The question is which thickness of a hydrogen-capped film with (110) faces brings the ionisation energy of SiGe (zinc blende) to 4.822 eV within 0.010 eV. It is answered by runs with SCAN in VASP 6.6.1. Before these calculations, all crystal structures had been relaxed with PBE. Results can be obtained at 6, 7.9, 9.9 and 11.9 Å only.

A first calculation at 11.9 Å yields 4.713 eV. The first run used a setting at one end of the range. Its value was too low. Only settings on one side remain. The next run uses 7.9 Å. It gives 4.826 eV. This matches the target of 4.822 eV within the tolerance. The search stops here.